Using PBEsol in GPAW, we search for the thickness of a film with (010) faces at which the ionisation energy of ZnCd3Se3S (Cm) equals 5.976 eV, give or take 0.010 eV. Calculations are available only at 4.2, 6.2, 8.3 and 10.4 Å, so the answer has to be one of these settings.

At 10.4 Å, the starting point, the result is 5.785 eV. Too low at the outermost setting: the remaining candidates all lie on one side. Moving to 6.2 Å, we obtain 5.883 eV. Moving in the same direction again, to 4.2 Å, gives 5.977 eV. That is close enough to 5.976 eV, and the search stops after three runs.

The runs described above are listed below in the order in which they were carried out.

\begin{tabular}{lr}
\hline
thickness (Å) & ionisation energy (eV) \\
\hline
10.4 & 5.785 \\
6.2 & 5.883 \\
4.2 & 5.977 \\
\hline
\end{tabular}